Among 9 crystals of space group P3_221, I want one whose mean nearest-neighbour distance is 2.0579 Å, within 0.0300 Å. I run PET-OMat-S+D3(BJ) in UPET 0.3.1, one candidate after another.

Each candidate with its known mean atomic mass:

| candidate | mean atomic mass (u) |
|---|---|
| TeSe | 103 |
| HgTe | 164 |
| HgSe | 140 |
| S | 32 |
| HgO | 108 |
| SiO2 | 20 |
| Se | 79 |
| HgS | 116 |
| Te | 128 |

Among crystals of space group P3_221, a higher mean atomic mass has mostly gone with a larger mean nearest-neighbour distance in earlier results. This guides my choice.

The first calculation, for HgSe, gives 2.5587 Å.

Too high. Moving to a lower mean atomic mass, the next choice is Se (79 u), which yields 2.4325 Å.

The result is above the target, so the next pick has a lower mean atomic mass. That is S, with 32 u, and it gives 2.0756 Å.

That is the crystal sought. I needed three runs to find it.